At which share of Si replaced by Sn does the formation energy of Si2GeN4 (P2_1/m) reach -0.607 eV/atom, within 0.050 eV/atom? We answer this with MACE-MPA-0+D3(BJ) calculations in MACE. The available settings are 0, 25, 50, 75 and 100 %. Runs at any other setting are not possible.

The first setting is 100 %. It gives 0.043 eV/atom. We started at an extreme setting. The value there is too high. This leaves settings on one side only. Next comes 50 %, with a result of -0.420 eV/atom. The linear estimate from the last two runs is about 30 %. The closest setting we can use is 25 %. There the result is -0.626 eV/atom. This meets the target. The search is over after three runs.